In this protocol the biaxial strain in the (0001) plane is varied until the density of NiS (NiAs type), calculated with LDA in Quantum ESPRESSO, matches 6.136 g/cm³ within 0.010 g/cm³. Within the present set of calculations, the setting can take only the values -1, 0, +1 and +2 %, and values in between are not accessible.

At +1 %, the starting point of the search, the result is 6.009 g/cm³. As the current result is too low and stretching a crystal usually lowers its density, the search continues on the side this indicates, with -1 %. That run gives 6.133 g/cm³. With this value inside the tolerance, the search is complete after two runs.